To find which of 12 crystals of space group P4/mmm that contain iridium had a volume per atom of 12.33 Å³ (tolerance 0.20 Å³), I calculated the volume per atom candidate by candidate using VASP 6.6.1 with PBEsol.

I already had the mean atomic mass for all candidates:

| candidate | mean atomic mass (u) |
|---|---|
| TaCo2Ir | 122.76 |
| Ir2SiGe | 121.29 |
| Al2PtIr | 110.32 |
| Cu7Ir | 79.63 |
| In2Ir | 140.62 |
| HfIr | 185.36 |
| NiIr | 125.46 |
| PdIr | 149.32 |
| TaRh2Ir | 144.75 |
| AlRh2Ir | 106.26 |
| Al6PtRh4Ir | 80.07 |
| Al2CoIr | 76.28 |

I relied on a trend seen in earlier results for crystals of space group P4/mmm that contain iridium: a higher mean atomic mass mostly came with a larger volume per atom.

First I calculated Al6PtRh4Ir. Its volume per atom was 13.39 Å³.

Since the value was too high, I went for Al2CoIr, with a lower mean atomic mass of 76.28 u. It came out at 12.36 Å³.

The result was within the tolerance, so the search among the crystals ended here after two runs.